# Finding the biaxial strain in the (001) plane that gives Al3InAs2P2 (Pm) a chosen band gap

We want to find the biaxial strain in the (001) plane at which Al3InAs2P2 (Pm) has a band gap of 1.11 eV, with a tolerance of 0.01 eV. To do this, we run PBE+D3(BJ) calculations in CP2K 2026.2 at several settings. The calculations can only be run at the following settings: 0, +0.8, +1.6 and +2.4 %.

Our first calculation is at 0 %. The result is 1.05 eV.

We started at the edge of the range of settings. That result was too low, which left only the settings on one side as candidates. Of these, +0.8 % came next, with a result of 1.12 eV. This result meets the target within the tolerance, so we stopped the search at this point.